At which biaxial strain in the (0001) plane does the mean nearest-neighbour distance of MgZnO2 (R3m) reach 1.9470 Å, within 0.0020 Å? We answer this with calculations using LDA in SIESTA. We can only run the calculations at the following settings: -1.2, 0, +1.2 and +2.4 %. Values in between are not available.

At +1.2 %, the first calculation gives 1.9602 Å.

The current result is too high. We can use what we know, namely that stretching a crystal usually moves its atoms apart, to pick 0 % as the next setting. It gives 1.9524 Å.

A linear estimate based on the last two runs points to about −0.8 %. At −1.2 %, the nearest available setting, the result is 1.9431 Å.

So the search ends without a match. The target, 1.9470 Å, lies between the results of the neighbouring settings −1.2 % and 0 %, and neither is close enough. Of the two, −1.2 % comes closest with 1.9431 Å. If we join the two results with a straight line, it crosses the target at about −0.7 %.